The question was at which biaxial strain in the (0001) plane the volume per atom of GaBP2 (R3m) comes to 16.040 Å³, within 0.050 Å³. I answered it by calculations with PET-OMAD-S in UPET 0.3.1. Please keep in mind that the runs are restricted to -2, -1, 0, +1 and +2 %.

The starting point was 0 %, where the result was 15.547 Å³. With the result too low, I relied on the fact that stretching a crystal usually gives it more volume. That points towards +2 %, which gave 16.040 Å³. As this is within the tolerance, no further runs were needed. The search took two runs in total.